The target is a Debye temperature of 929.92 K for CaO (rock salt), with a tolerance of 10.00 K. The setting varied is the share of Ca replaced by Mg. Each run uses PBEsol in VASP 6.6.1. Calculations are available only at 0, 25, 50, 75 and 100 %.

The starting point is 75 %. There the value is 828.77 K.

The target is higher than this. To learn which way to go, a second run is made at 50 %. It yields 759.12 K.

The value moved away from the target. So the search turns to 100 %, on the other side. The value there is 929.99 K.

This is within the tolerance. The search ends here.